This search finds the biaxial strain in the (001) plane for which TiV4Si3 (I4/mcm) reaches a strain normal to the plane of 1.2 %, with a tolerance of 0.3 %. Runs use SevenNet-0 in SevenNet 0.13.0. The available settings are limited to -3, -1.5, +1.5 and +3 %. No other values can be run.

A first calculation at +3 % yields -2.5 %. A crystal that is stretched in a plane usually gets thinner across it. As the value is too low, -1.5 % is the next setting to try. It gives 1.4 %. This is close enough to 1.2 %. The search is complete. The interpolated setting for exactly 1.2 % is about -1.27 %.